How to set the pressure so that GaAs (zinc blende) reaches a chosen volume per atom

At what pressure does GaAs (zinc blende) reach a volume per atom of 22.84 Å³, to within 0.09 Å³? Calculations with PET-OMat-S in UPET 0.3.1 can settle this. The settings available are 0, 1.5, 3 and 6 GPa. No other values can be run.

A first calculation at 0 GPa comes out at 23.83 Å³.
The value so far is too high. Since pressure lowers the volume per atom, the next setting to try is 3 GPa, and that gives 22.78 Å³.
The result is within the tolerance around the target, which ends the search after two runs.